### Screening crystals that contain silicon for a wanted band gap

For a set of 12 crystals that contain silicon, the task is to find one with a band gap of 4.13 eV, within 0.20 eV. Candidates are calculated one by one with PBE in VASP. Before these calculations, the structures were relaxed with a different method, PBEsol.

The mean atomic mass is already known for each candidate and is listed in the table below.

| candidate | structure | mean atomic mass (u) |
|---|---|---|
| SiGe3O8 | C2 | 31.2 |
| MoSiGe | Pnma | 65.6 |
| Pd4Si3Ge | Pm | 72.8 |
| ZnSiS3 | Cc | 37.9 |
| ZnSiO3 | Ibam | 28.3 |
| NiPdSiGe | Pmn2_1 | 66.5 |
| SiGeN2O | Cm | 28.9 |
| Na2Si2O5 | I4_1/a | 20.2 |
| Si2GeN4 | P1 | 26.4 |
| ZrSi4Ge2C3 | P3m1 | 38.5 |
| SiGe | C2/m | 50.4 |
| NiPtSiGe | Pmc2_1 | 88.6 |

Among crystals that contain silicon, a higher mean atomic mass has mostly come with a smaller band gap in earlier results. The search used this to decide which candidate to try.

For the first candidate, MoSiGe, the result is 0.00 eV. Because this is too low, we move to a lower mean atomic mass and calculate Na2Si2O5, whose mean atomic mass is 20.2 u. This gives 4.10 eV. This is within the tolerance, and the search ended after two runs with this crystal.